### Finding the strain along [100] under uniaxial stress that brings Ga2TeS2 (I4_1md) to a chosen uniaxial stress

To find where the uniaxial stress of Ga2TeS2 (I4_1md) comes to 0.9 GPa, within 0.1 GPa, we vary the strain along [100] under uniaxial stress and calculate each setting with PET-OMAD-S in UPET. We can compute the crystal only at -3, -1.5, +1.5 and +3 %.

We start at -1.5 % and obtain -1.0 GPa. So far the result is too low, and physics points the way: more stretching needs more tensile stress. The search therefore tries +3 % and obtains 1.3 GPa. Since the runs at -1.5 % and +3 % bracket the target, the next one goes to +1.5 %, which yields 0.9 GPa. The value falls inside the tolerance around the target, which ends the search after three runs.